### Strain along [11-20] under uniaxial stress and the volume per atom of Ge (P6_3/mmc)

We seek the strain along [11-20] under uniaxial stress for which the calculated volume per atom of Ge (P6_3/mmc) equals 22.77 Å³ within 0.02 Å³. All runs use Tersoff in LAMMPS. Runs can be carried out at 0, +1, +2 and +3 %, and at no other setting.

A first calculation at 0 % gives 22.63 Å³.

The current value is too low, and stretching a crystal usually gives it more volume. Accordingly, +1 % is chosen next. It gives 22.77 Å³.

This agrees with the target of 22.77 Å³ to within the tolerance, which ends the search after two runs.